For ZnCdSe2 (P-4m2), the pressure giving a lattice parameter a of 4.06 Å (within 0.01 Å) is determined by PET-OMat-S calculations in UPET. Runs can be made at 0, 2, 4 and 6 GPa and at no other settings.

We start at 0 GPa and obtain 4.20 Å. As the value is too high and pressure usually shortens the lattice parameters, the next run uses 2 GPa. The result is 4.15 Å.

By linear estimate from the last two runs, the target lies at about 5.6 GPa. The run at 6 GPa, the nearest setting available, gives 4.06 Å. This lies within the tolerance, and the search is complete.